Finding the strain along [001] under uniaxial stress that gives Sc2InN3 (C2/m) a chosen volume per atom

We vary the strain along [001] under uniaxial stress for Sc2InN3 (C2/m). The goal is a volume per atom of 11.938 Å³, within 0.010 Å³. The calculations use PET-OMat-S in UPET. The runs are limited to -1.5, -0.75, 0, +0.75 and +1.5 %.

A first run at +1.5 % gives 12.135 Å³. The last result was too high. The next step follows from the fact that stretching a crystal usually gives it more volume. We therefore try +0.75 %. The run gives 12.085 Å³. A linear estimate from the last two runs points to about -1.46 %. We take the nearest setting, -1.5 %. The result is 11.935 Å³. The result agrees with 11.938 Å³ within the tolerance. The search ends after three runs.